Calculations with PBE in CP2K 2026.2 are used to track down the biaxial strain in the (0001) plane at which the minimum direct gap of BaSrTi2O6 (R3m) comes to 2.13 eV, allowing a margin of 0.01 eV. Runs are available at -3, -2, -1 and 0 % and at no other settings.

The first run, at 0 %, gives 2.35 eV. The search began at the edge of the range, where the result turned out too high. That narrowed the options to settings on one side only, and the following run, with -2 %, gives 2.22 eV.

On a linear estimate, the target lies at about -3.4 %. The nearest setting that can be used is -3 %, and it gives 2.14 eV. With that, the target of 2.13 eV is met within the tolerance, and three runs turned out to be enough.